This search looks for the biaxial strain in the (11-20) plane at which Hf3Sn3N8 (R-3m) reaches a strain normal to the plane of −0.585 %, within 0.100 %. I ran the calculations with PET-MAD-S 1.6 in UPET 0.3.1. I can only run calculations at the following settings: -2, -1, +1 and +2 %.

At −1 %, the first result was 0.641 %.

At this point the result is too high. I know that a crystal that is stretched in a plane usually gets thinner across it, so the next setting to try is +1 %. It gave −0.586 %.

The result lies within the tolerance of the target, so no further runs are needed.